### Finding the strain along [1-100] under uniaxial stress at which SiGe5N8 (R-3m) reaches a target mean nearest-neighbour distance

The question here is at which strain along [1-100] under uniaxial stress the mean nearest-neighbour distance of SiGe5N8 (R-3m) reaches 1.875 Å, within 0.001 Å. Calculations with LDA in CP2K are used to answer it. Within this work, runs are possible at -3.6, -2.4, -1.2 and 0 % and at no other settings.

First, -3.6 % is tried, giving 1.867 Å.

It is known that stretching a crystal usually moves its atoms apart. With the present value too low, the next run therefore uses -1.2 %, which yields 1.881 Å.

According to a linear estimate from the last two runs, the target lies near -2.2 %. The closest available setting, -2.4 %, gives 1.875 Å.

Here the tolerance is met, and the search stops after three runs in total.